**Biaxial strain in the (0001) plane as a control parameter for the effective electron mass of La2MgSiO6 (R-3)**

The biaxial strain in the (0001) plane at which the effective electron mass of La2MgSiO6 (R-3) reaches 0.69 mₑ, within 0.02 mₑ, was determined from SCAN calculations performed with VASP. The structures used here were obtained from a preceding relaxation with HSE06. Only the settings -3.6, -2.4, -1.2 and 0 % could be sampled in the calculations.

A value of 0.91 mₑ resulted from the initial run at 0 %.

The first run sat at the edge of the available settings and exceeded the target. The search therefore moved inward to −2.4 %, where the result was 0.68 mₑ.

The deviation from the target of 0.69 mₑ is smaller than the tolerance, and the search was stopped at this point.